Finding the strain along [1-100] under uniaxial stress at which MgZnCdO3 (P3m1) reaches a chosen transverse strain

We want to find the strain along [1-100] under uniaxial stress at which MgZnCdO3 (P3m1) has a transverse strain of -0.447 %, within 0.050 %. The runs are done with PBE, using the unnamed code. The calculations are limited to a fixed set of settings, namely -1.5, -0.75, +0.75 and +1.5 %, and no values in between are available.

At -1.5 %, the starting point, the result is 0.486 %. The value so far is too high. Since a crystal that is stretched in one direction usually shrinks across it, the next setting should lie on the side this indicates, and so we take +0.75 %, which gives -0.226 %.

If we draw a straight line through the last two points, it meets the target near +1.45 %. We take +1.5 %, the closest setting we have, and obtain -0.444 %. This result is within the tolerance, so the search is finished.